# Tuning the in-plane stress of ZrHfTiN3 (P3m1) by biaxial strain in the (0001) plane

This search determines the biaxial strain in the (0001) plane that brings the in-plane stress of ZrHfTiN3 (P3m1) to -4.26 GPa, within 0.90 GPa. Calculations use PET-MAD-S 1.6 and are performed in UPET. Runs are available only at the following settings: -2.4, -1.2, +1.2 and +2.4 %.

First run: setting +2.4 %, result 8.79 GPa. As more stretching needs more tensile stress, a value that is too high indicates on which side to continue. The next run uses +1.2 % and yields 4.44 GPa.

The last two results, joined by a straight line, put the target near -1.2 %. The run is made at -1.2 %, the closest available setting, and gives -4.55 GPa. The result agrees with the target of -4.26 GPa within the tolerance. The search is complete after three runs.